## Choice of the biaxial strain in the (11-20) plane for a given density of Al3InP4 (P3m1)

Calculations with GFN1-xTB in tblite are used to find at which biaxial strain in the (11-20) plane the density of Al3InP4 (P3m1) comes to 2.903 g/cm³, within 0.007 g/cm³. The available settings are 0, +1, +2 and +3 %. No other settings can be run.

The search begins at 0 %, which gives 2.919 g/cm³. The last result is too high, and stretching a crystal usually lowers its density. The next setting is +1 %. It yields 2.883 g/cm³. 0 % and +1 % are neighbours, and the target of 2.903 g/cm³ falls between their results. Neither is within the tolerance. No setting meets the target. The nearest result is 2.919 g/cm³, from 0 %. Linear interpolation puts the target at about +0.4 %.